The question here is simple: which share of Se replaced by S gives Cd2TeSe (P3m1) a mean nearest-neighbour distance of 2.67 Å, to within 0.01 Å? We answer it step by step with Stillinger-Weber calculations in LAMMPS. Runs are possible at 0, 25, 50, 75 and 100 %, and at no other settings in between or beyond these.

Starting at 25 %, we obtain 2.64 Å. Too low, then. One run alone does not show the direction, so we also run at 0 %, which gives 2.67 Å. This is near enough to 2.67 Å, so we stop after two runs.